Screening crystals that contain zinc by Young's modulus

Suppose we need a Young's modulus of 82 GPa, within 7 GPa, and have 16 crystals that contain zinc to choose from. Using MACE-MPA-0+D3(BJ) in MACE, we calculate the Young's modulus of one candidate after another.

From earlier calculations we already know the formation energy for each candidate:

| candidate | structure | formation energy (eV/atom) |
|---|---|---|
| ZrZnAl2N4 | Pm | -1.1496 |
| MgZnH4O4 | P2/m | -1.6344 |
| ZrTiZn2O6 | C2/m | -2.5788 |
| MgZnCl4 | P2/m | -1.6833 |
| ZnAlInO4 | Imma | -2.2131 |
| Sc3Zn2GaO8 | R-3m | -2.8137 |
| Zn2Be3Cd2Te7 | R3m | -0.2663 |
| Ta2Zn2O7 | Fd-3m | -2.3301 |
| CaMg2ZnCd2Se6 | Cm | -0.9953 |
| ZnCdPbO4 | Pmma | -1.2820 |
| Mg4ZnO5 | I4/mmm | -2.6748 |
| MgZn6O7 | C2/m | -1.6963 |
| ZnSiO3 | Amm2 | -2.3351 |
| Zn3In3AsP2Te3 | Cm | -0.2844 |
| MgZn2CdO4 | R3m | -1.7532 |
| Mg2Zn5CdO8 | Pm | -1.8199 |

Among crystals that contain zinc, a higher formation energy mostly goes with a lower Young's modulus, according to earlier results. This helps us choose. Starting with MgZnCl4, we get a Young's modulus of 29 GPa. Since the value is too low, the next candidate has a lower formation energy: ZnAlInO4 with -2.2131 eV/atom, giving 195 GPa. A linear estimate from the last two results points to a formation energy near -1.8525 eV/atom. The closest remaining candidate is Mg2Zn5CdO8, at -1.8199 eV/atom, which gives 100 GPa. A straight line through the last two results puts the target at a formation energy of about -1.7454 eV/atom. Of the crystals left, MgZn2CdO4 (-1.7532 eV/atom) comes nearest, and it gives 87 GPa. This crystal meets the target within the tolerance, and the search ends after four runs.